Matching a target minimum direct gap within crystals that contain platinum

The aim is to find, among 8 crystals that contain platinum, a crystal whose minimum direct gap is within 0.009 eV of 0.381 eV. Each candidate is calculated in turn with AM05 in VASP.

Each candidate's mean atomic mass, already known, is listed in the table.

| candidate | structure | mean atomic mass (u) |
|---|---|---|
| Ti4PdPt3Ge4 | P-43m | 97.8 |
| ScPtSb | half-Heusler | 120.6 |
| Hf4PdPt3Ge4 | P-43m | 141.3 |
| YPtSb | half-Heusler | 135.2 |
| Zr4PdPt3Ge4 | P-43m | 112.3 |
| Cs2PtC2 | P-3m1 | 97.0 |
| Ti2Pt2SiGe | P-4m2 | 97.8 |
| Rb2PtC2 | P-3m1 | 78.0 |

Since earlier results for crystals that contain platinum show that a higher mean atomic mass mostly goes with a smaller minimum direct gap, the choice follows this trend. For the first candidate, Zr4PdPt3Ge4, the minimum direct gap is 1.008 eV. Too high. The next candidate has a higher mean atomic mass: YPtSb, at 135.2 u, gives 0.387 eV. This crystal matches the target of 0.381 eV within tolerance and is the one sought, found after two runs.